## Finding a crystal with a chosen maximum gap near the Fermi level among point defects in crystals that contain germanium

The question is which of 10 point defects in crystals that contain germanium has a maximum gap near the Fermi level of 1.159 eV, to within 0.040 eV. To answer it, we calculate the maximum gap near the Fermi level candidate by candidate, using GFN1-xTB in tblite 0.8.0.

The table below lists the distance to the site's neighbours for each candidate, taken from earlier calculations.

| candidate | crystal structure | defect | mean distance to neighbours (Å) |
|---|---|---|---|
| Si3Ge2 | R3m | As-doped, cell of 40 atoms | 2.55 |
| SiGe | Pmm2 | As-doped, cell of 32 atoms | 2.48 |
| Si2GeC3 | P3m1 | P-doped, cell of 24 atoms | 1.91 |
| SiGe5 | I-4m2 | As-doped, cell of 30 atoms | 2.55 |
| Si5GeN8 | R-3m | Sb-doped, cell of 28 atoms | 2.17 |
| Si5Ge6Sn | C2 | Sb-doped, cell of 48 atoms | 2.67 |
| GeC | P6_3mc | Bi-doped, −2% biaxial strain in the (0001) plane, cell of 32 atoms | 2.25 |
| Si4Ge5Sn | Imm2 | As-doped, cell of 30 atoms | 2.49 |
| Si5Ge3 | Cm | Al-doped, cell of 32 atoms | 2.49 |
| Si4GeC5 | P3m1 | Al-doped, cell of 40 atoms | 2.07 |

To choose well, we use what earlier results show for point defects in crystals that contain germanium, namely that a larger distance to the site's neighbours mostly comes with a smaller maximum gap near the Fermi level.

We start with As-doped SiGe5. Its maximum gap near the Fermi level comes out as 0.242 eV. To bring the value up, we go to a crystal with a smaller distance to the site's neighbours: Bi-doped GeC, at 2.25 Å. This gives 1.144 eV. That is the crystal we wanted. The search ends here.